### Locating a desired elastic constant C12 among crystals of four elements

This search covered 10 crystals of four elements and sought an elastic constant C12 of 22.51 GPa, within 5.00 GPa. Each candidate was calculated individually with PET-MAD-S 1.6 using UPET. For each candidate, the mean nearest-neighbour distance had been obtained in earlier calculations. These values are shown below.

```
candidate           mean nearest-neighbour distance (Å)
Zr4Te3SeS4 (R3m)                                  2.664
ZrTaNb2N4 (P-6m2)                                 2.207
MgCu5Se3S3 (P3m1)                                 2.284
Hf2NbMoN4 (P-6m2)                                 2.205
Zr2TaNbN4 (P-6m2)                                 2.230
Ga4SbAsP4 (R3m)                                   2.399
Al4GeSb2Se (I-42m)                                2.523
Cs2SnPbCl6 (Fm-3m)                                3.029
Zr4HgGeC2 (P-6m2)                                 2.481
Sc2AlInN4 (R3m)                                   2.189
```

Earlier results for crystals of four elements showed that those with a larger mean nearest-neighbour distance mostly had a lower elastic constant C12. This trend guided the choice of candidates.

We began with Hf2NbMoN4, which gave 162.60 GPa. The result exceeded the target, so a candidate with a larger mean nearest-neighbour distance was calculated next. For Cs2SnPbCl6, with 3.029 Å, the result was 10.50 GPa. As the result was too low, Zr4Te3SeS4 followed, with a smaller mean nearest-neighbour distance of 2.664 Å. It gave 24.08 GPa. This value fell within the tolerance, so the crystal was accepted and the search was concluded.